**Screening of films with (100) faces that contain phosphorus for a target ionisation energy**

Among 10 films with (100) faces that contain phosphorus, we seek a crystal whose ionisation energy equals 6.2 eV to within 0.1 eV. Candidates are calculated one after the other with r2SCAN, using the unnamed plane-wave code. All calculations use structures relaxed beforehand with PBEsol. The following table lists the candidates together with their band gap, taken from earlier calculations.

| candidate | crystal structure | film | band gap (eV) |
|---|---|---|---|
| Ga5SbAs2P2(100) | Imm2 | 8.0 Å | 0.9 |
| PaSbP(100) | – | 9 Å, P at the surface | 0.2 |
| AlIn2SbP2(100) | Imm2 | 10.5 Å | 0.9 |
| In5Bi2P3(100) | I-4m2 | 4.4 Å | 0.9 |
| Al5As2P3(100) | Imm2 | 3.9 Å | 2.5 |
| In5Sb2P3(100) | I-4m2 | 6.5 Å | 0.3 |
| Zr4P4C(100) | I4/mmm | 4.6 Å | 0.7 |
| AlB2PN2(100) | Imm2 | 5.1 Å | 1.0 |
| ZnBeGeSnP4(100) | I-4 | 13.5 Å | 0.2 |
| Li3PS4(100) | I-42m | 13.9 Å | 2.5 |

The selection relies on a trend found earlier for films with (100) faces that contain phosphorus: a larger band gap mostly accompanies a higher ionisation energy.

For PaSbP(100), the first candidate, the calculation gives 4.4 eV. This is too low, so a crystal with a larger band gap is taken next: Al5As2P3(100), with a band gap of 2.5 eV. It gives 6.1 eV. The crystal sought has thereby been found, after two runs in total.